The target is a mean nearest-neighbour distance of 2.275 Å, with a tolerance of 0.020 Å, and the candidates are 12 crystals that contain hafnium. Their mean nearest-neighbour distance is calculated one by one with PET-OMAD-S in UPET 0.3.1. The known values of the mean atomic mass for the candidates are collected in the following table.

| candidate | mean atomic mass (u) |
|---|---|
| ZrHfN2 (C2/m) | 74.4 |
| Hf3C2 (R3m) | 111.9 |
| Zr3HfSi4Se2S2 (I4mm) | 65.5 |
| HfMoSi (Ima2) | 100.8 |
| HfNb2Mo3N6 (P-6m2) | 61.3 |
| HfTiB4 (Immm) | 44.9 |
| HfTiN2 (P4/mmm) | 63.6 |
| Hf2NbN3 (P-3m1) | 82.0 |
| Hf5NbC6 (C2/m) | 88.1 |
| HfTaWC3 (Imm2) | 96.6 |
| ZrHf3N4 (C2/c) | 85.3 |
| HfPb2 (Cmcm) | 197.6 |

Among crystals that contain hafnium, earlier results show that those with a higher mean atomic mass mostly also have a larger mean nearest-neighbour distance. This trend guided the choice of candidates.

Starting with HfNb2Mo3N6, the calculated mean nearest-neighbour distance is 2.163 Å.

This is too low, so a crystal with a higher mean atomic mass is tried next: ZrHfN2, whose mean atomic mass is 74.4 u. It gives 2.244 Å.

By a linear estimate from the last two runs, the target lies at a mean atomic mass of about 79.4 u. The calculation for the nearest remaining candidate, Hf2NbN3 with 82.0 u, gives 2.215 Å.

The result for Hf2NbN3 moved away from the target, contrary to the rule of thumb, which shows that the mean atomic mass is not the only factor. The search nevertheless continues. With the result too low, Hf5NbC6 is chosen next for its higher mean atomic mass of 88.1 u. It gives 2.274 Å.

With this result the search is complete: this crystal is the one that was looked for, and it took four runs to find it.